The pressure needed for a target mean nearest-neighbour distance in NaAs (P2_12_12_1)

We want the pressure at which NaAs (P2_12_12_1) has a mean nearest-neighbour distance of 2.6368 Å, to within 0.0040 Å. To find it we run LDA in SIESTA at several settings. The setup allows runs at 0, 1, 2, 3 and 4 GPa and at nothing in between.

Starting point: 0 GPa, which gives 2.6825 Å. The value so far is too high. Since pressure usually brings the atoms closer together, the next setting to try is 1 GPa, which gives 2.6578 Å. Fitting a straight line to the last two runs gives an estimate of about 1.9 GPa. We take 2 GPa, as close as we can get, and obtain 2.6380 Å. The run at 2 GPa gives 2.6380 Å, within tolerance. We needed three runs to get there.

To keep the record complete, every run described above appears in the table below, earliest first.

| pressure (GPa) | mean nearest-neighbour distance (Å) |
|---|---|
| 0 | 2.6825 |
| 1 | 2.6578 |
| 2 | 2.6380 |